For ZrHfN2 (P-6m2) we ask which share of N replaced by C gives a mean nearest-neighbour distance of 2.263 Å within 0.002 Å. The answer comes from a series of PBEsol calculations carried out in VASP 6.6.1. Only 0, 16.7, 66.7, 83.3 and 100 % can be chosen as settings for a run.

We begin with 66.7 %, which gives 2.289 Å. That is too high, and from a single run we cannot tell which way to go. A second run at 83.3 % gives 2.290 Å.

The last step went the wrong way, so we turn to 16.7 %, on the other side. This gives 2.262 Å. This is close enough to 2.263 Å, so the search is complete after three runs. An interpolation between the runs puts exactly 2.263 Å at roughly 18.6 %.